At which biaxial strain in the (001) plane does the minimum direct gap of GaCuSe2 (I-42d) reach 0.957 eV, within 0.007 eV? We answer this with mBJ calculations in VASP. The underlying crystal structures were obtained by relaxation with r2SCAN. Calculations are available only at -1.2, 0, +1.2 and +2.4 %.

A first calculation at 0 % yields 1.018 eV.
Since the result is too high and a single run fixes no direction, +2.4 % is tried next and gives 0.939 eV.
The target lies between the results at 0 % and +2.4 %, so +1.2 % is tried next. It gives 0.976 eV.
The search ends without a match. The target of 0.957 eV falls between the results for +1.2 % and +2.4 %, adjacent settings, yet neither is within tolerance. The nearest is +2.4 % (0.939 eV). Interpolating linearly, the target would be reached at about +1.8 %.